Using VASP 6.6.1 and PBE+D3(BJ), the band gap of 8 crystals of space group I-42d is calculated candidate by candidate until one reaches 0.6 eV within 0.1 eV. These values were computed on structures relaxed beforehand with PBE. Already available for each candidate is its mean atomic mass, as listed here.

```
candidate  mean atomic mass (u)
AlCuTe2                      86
GaCuSe2                      73
MgGeAs2                      62
MgGeP2                       40
GaCuS2                       49
GaCuTe2                      97
ZnGeP2                       50
RbPH2O4                      23
```

To guide the choice, we use a trend from earlier results for crystals of space group I-42d: those with a higher mean atomic mass mostly have a smaller band gap.

1. To start, we take GaCuSe2, which gives 0.0 eV.
2. To bring the value up, the next candidate has a lower mean atomic mass: MgGeAs2 (62 u). It returns 0.5 eV.

Here we have found the crystal in question, and no further run is needed.